Our question is simple to state: what biaxial strain in the (010) plane brings the density of AlGaIn2N4 (Pm) to 5.67 g/cm³, to within 0.01 g/cm³? Calculations with PBE in the unnamed plane-wave code will tell us. Runs are available at 0, +1, +2 and +3 % and at no other settings.

We start at 0 % and get 5.91 g/cm³. It helps to recall that stretching a crystal usually lowers its density. With the value too high, this points us toward +1 %, which gives 5.83 g/cm³. A linear estimate from the last two runs points to about +3.0 %. The nearest setting available is +3 %, and there the result is 5.67 g/cm³. We are now close enough to the target of 5.67 g/cm³, and the search is complete after three runs.

Below is the full list of runs from the steps above, kept in the order in which they were made.

| strain (%) | density (g/cm³) |
|---|---|
| 0 | 5.91 |
| 1 | 5.83 |
| 3 | 5.67 |